Among 12 crystals of space group C2/m, we seek one whose mean nearest-neighbour distance equals 2.680 Å within 0.030 Å. The mean nearest-neighbour distance is computed with HISS in the unnamed code, for a single candidate per run. We already know the mean atomic mass of all candidates, as listed here.

```
candidate   mean atomic mass (u)
AlGa2Cu3O6                 37.76
PdPt3Si8                   76.36
MnRu5Sn6                  106.05
Al2NiS4                    34.41
BaSrCo4O6                  46.39
AlGa2Au3O6                 71.11
LaYO3                      55.16
TaPd5                     118.84
SnPb3Te4                  156.34
Ti2NiS4                    40.38
NiCuPd2Sn4                101.24
FeRu5Sn6                  106.12
```

The choice is guided by earlier results for crystals of space group C2/m. In those, crystals with a higher mean atomic mass mostly show a larger mean nearest-neighbour distance.

The first candidate is Ti2NiS4. Its mean nearest-neighbour distance comes out as 2.333 Å. The result is below the target. We therefore choose a candidate with a higher mean atomic mass, namely AlGa2Au3O6 (71.11 u), and obtain 1.971 Å. Contrary to the rule of thumb, AlGa2Au3O6 took us further from the target. The mean atomic mass evidently does not decide everything, and the search goes on. We are below the target and go to a higher mean atomic mass: the calculation for SnPb3Te4, with a mean atomic mass of 156.34 u, yields 3.207 Å. A straight line through the two latest points gives a mean atomic mass of about 120.00 u. The nearest candidate left is TaPd5 (118.84 u), which gives 2.712 Å. Linear estimate from the last two points: a mean atomic mass of about 116.42 u. The closest remaining candidate is FeRu5Sn6, at 106.12 u, and it yields 2.659 Å. Hence this crystal is the one we set out to find, and the search ends.